### Search among crystals that contain aluminium for a given net spin moment per atom

We search 11 crystals that contain aluminium for a net spin moment per atom of 1.01 μB, within 0.04 μB. One candidate is calculated at a time, with r2SCAN in VASP 6.6.1. Structure relaxation was done with PBEsol prior to the calculations listed here. The following table gives the known density of states near the Fermi level of the candidates. All values are from earlier calculations.

```
candidate   structure  DOS within 0.2 eV of the Fermi level (states/eV per atom)
AlCo4Ge3           R3                                                        0.3
CeAlSn         I4_1md                                                        1.7
AlFePtRh         Pmmm                                                        0.6
Al2Fe5           R-3m                                                        0.6
TiAlSb2O6        Pmm2                                                        0.1
Y2AlRuO6       P4/mmm                                                        0.2
Al4CoNi2Ru       Pmmm                                                        0.3
La2AlRuO6         R-3                                                        0.4
AlCoAu           P3m1                                                        0.4
MnAlGe         P4/nmm                                                        0.3
AlCoCu           P3m1                                                        0.4
```

The search relies on a rule for crystals that contain aluminium. From earlier results, those with a higher density of states near the Fermi level mostly show a larger net spin moment per atom. We start with AlCo4Ge3. It gives 0.38 μB. This is too low. So a crystal with a higher density of states near the Fermi level is next: AlFePtRh, with 0.6 states/eV per atom. It gives 0.98 μB. This crystal is the match. The search took two runs.